Which of the crystals that contain silicon comes closest to the wanted band gap

Among 10 crystals that contain silicon, one is sought whose band gap equals 3.0 eV to within 0.1 eV. Candidates are calculated one by one with HSE12 in VASP. Prior to the calculations, each structure was relaxed using r2SCAN. For all candidates, the mean atomic mass is known in advance. The values are as follows.

| candidate | mean atomic mass (u) |
|---|---|
| Nb3Si (Pm-3n) | 76.70 |
| SiO2 (Pbca) | 20.03 |
| MgAu2SiSe3S (Cm) | 89.41 |
| Si4GeC5 (P3m1) | 24.50 |
| BaSi2 (P4_332) | 64.50 |
| Si7Sn (P-4m2) | 39.41 |
| SrGaSiH (P3m1) | 46.61 |
| Si3GeC4 (P3m1) | 25.62 |
| Si7SnC8 (F-43m) | 25.71 |
| ZrSi4C5 (P3m1) | 26.36 |

The choice is guided by earlier results for crystals that contain silicon. In these, a higher mean atomic mass mostly accompanies a smaller band gap.

The calculation for ZrSi4C5, the first candidate, yields 1.9 eV. This is too low, so a crystal with a lower mean atomic mass is next: SiO2, with 20.03 u. It gives 8.6 eV. A straight line through the two most recent points reaches the target at a mean atomic mass of roughly 25.32 u. The nearest candidate left is Si3GeC4, at 25.62 u, and its result is 3.0 eV. This crystal fulfils the condition. The search ends after three runs.